Which of 11 crystals of space group P-4m2 reaches a minimum direct gap of 1.477 eV, within 0.050 eV? To answer this, I computed the minimum direct gap of one candidate at a time with PBE+D3(BJ) in CP2K 2026.2.

Table 1 lists the formation energy of each candidate, taken from earlier calculations.

```json
[
  {"candidate": "MgZnTe2", "formation energy (eV/atom)": -0.57},
  {"candidate": "GaAlSb2", "formation energy (eV/atom)": -0.10},
  {"candidate": "ZnPbTe2", "formation energy (eV/atom)": -0.18},
  {"candidate": "B2PN", "formation energy (eV/atom)": -0.39},
  {"candidate": "ZnHgCl4", "formation energy (eV/atom)": -0.96},
  {"candidate": "Cd6SeS5", "formation energy (eV/atom)": -0.71},
  {"candidate": "CaHgCl4", "formation energy (eV/atom)": -1.59},
  {"candidate": "HgZnTe2", "formation energy (eV/atom)": -0.23},
  {"candidate": "Ga2PN", "formation energy (eV/atom)": -0.29},
  {"candidate": "Cs2Pb2I3Cl3", "formation energy (eV/atom)": -1.44},
  {"candidate": "MgHgS2", "formation energy (eV/atom)": -0.83}
]
```

Within crystals of space group P-4m2, earlier calculations show that the minimum direct gap mostly moves against the formation energy, such that a higher formation energy means a smaller minimum direct gap. The search followed this trend.

I began with B2PN and found a minimum direct gap of 0.536 eV.

The result lies below the target, which calls for a lower formation energy. I took ZnHgCl4, at −0.96 eV/atom, and its calculation gave 2.200 eV.

A linear estimate from the last two results places the target near a formation energy of −0.71 eV/atom. The nearest remaining candidate is Cd6SeS5, with −0.71 eV/atom, which gave 0.929 eV.

Drawing a straight line through the two most recent points, I expect the target at a formation energy of roughly −0.82 eV/atom. I therefore calculated MgHgS2, whose formation energy of −0.83 eV/atom is the closest left, and obtained 1.085 eV.

After four runs, the search ends without a match. The results so far, together with the rule that guided the search, place the wanted crystal at a formation energy between −0.96 eV/atom and −0.83 eV/atom, yet none of the untried candidates falls in that interval. The closest value I obtained was 1.085 eV, for MgHgS2.